## Search among crystals that contain sulfur for a target minimum direct gap

Among 13 crystals that contain sulfur, a crystal with a minimum direct gap of 1.22 eV, to within 0.10 eV, was sought. Candidates were calculated one after another with PBEsol+D3(BJ), using SIESTA. The calculations used structures that had previously been relaxed with PBEsol.

The candidates are listed below together with their mean atomic mass, which was known in advance.

| candidate | structure | mean atomic mass (u) |
|---|---|---|
| La4S3O3 | P2/m | 70 |
| MgS | rock salt | 28 |
| LiLu4CuAg2S8 | Cm | 78 |
| KCuS2 | Cmcm | 42 |
| Ag2GeS3 | Cmc2_1 | 64 |
| Cd4HgS5 | P3m1 | 81 |
| Zn4HgS5 | R3m | 62 |
| Zn2Cd2Te2SeS | Amm2 | 90 |
| Cs6ZnSnS6 | Cm | 84 |
| Na2In2GeS6 | Cc | 49 |
| Li4H4SeSO10 | P1 | 15 |
| ZnAg2SnS4 | I-42m | 66 |
| ZnSiCS | R3m | 34 |

The choice of candidates was guided by earlier results for crystals that contain sulfur, in which the minimum direct gap was mostly smaller where the mean atomic mass was higher.

The first calculation, for Cd4HgS5, yielded 0.73 eV. To raise the result, a candidate with a lower mean atomic mass was selected, namely La4S3O3 (70 u). It gave 1.17 eV. This crystal satisfied the requirement of 1.22 eV, and the search closed after two runs.